## The biaxial strain in the (0001) plane at which ZnS (wurtzite) reaches a target band gap

For ZnS (wurtzite), we search for the biaxial strain in the (0001) plane that gives a band gap of 3.97 eV within 0.01 eV. The calculations use PBE0@PBE in GPAW. A relaxation with r2SCAN provides the crystal structures used here. The available settings are -1, 0, +1 and +2 %, and no others.

A first calculation at 0 % gives 4.12 eV. Since the result is too high and one run does not fix the direction, a second run follows at +1 %. It gives 4.09 eV. This moves toward the target without reaching it, so the next run lies further on, at +2 %. It gives 3.97 eV. The value falls within the tolerance, and the search concludes here.